Which of 11 crystals of space group Fmmm has a mean nearest-neighbour distance of 2.62 Å, within 0.01 Å? Candidates were calculated one after another with EAM in LAMMPS 22 Jul 2025.

Known values of the mean atomic mass for all candidates are given in the following table.

```
candidate  mean atomic mass (u)
Ta2Mo                     152.6
AgW6                      173.0
Ag2Mo5                     99.4
W2Mo                      154.5
FeCo7                      58.5
W3Mo2                     148.7
Ti3W4                     125.6
W4Mo                      166.3
TiW4                      156.6
FeMo2                      82.6
Fe5Co2                     56.7
```

For crystals of space group Fmmm, earlier results indicate that the mean nearest-neighbour distance is mostly larger where the mean atomic mass is higher. This served as a guide in the search.

We began with Fe5Co2, whose mean nearest-neighbour distance comes out as 2.46 Å. Next, Ti3W4 was chosen for its higher mean atomic mass of 125.6 u, since the previous value was too low. It yields 2.74 Å. Following the linear estimate of about 96.1 u for the mean atomic mass, the next candidate was Ag2Mo5 (99.4 u), which yields 2.72 Å. Next, FeCo7 was chosen for its lower mean atomic mass of 58.5 u, since the previous value was too high. It yields 2.51 Å. Assuming a linear relation between the last two points, the target corresponds to a mean atomic mass of roughly 79.9 u. Among the candidates left, FeMo2 is closest at 82.6 u, and it yields 2.59 Å. With the results in hand and the search rule applied, the wanted crystal is expected to have a mean atomic mass between 82.6 u and 99.4 u. Among the candidates not yet tried, none lies in that range, and the search therefore ends here. The closest value was found for FeMo2, namely 2.59 Å.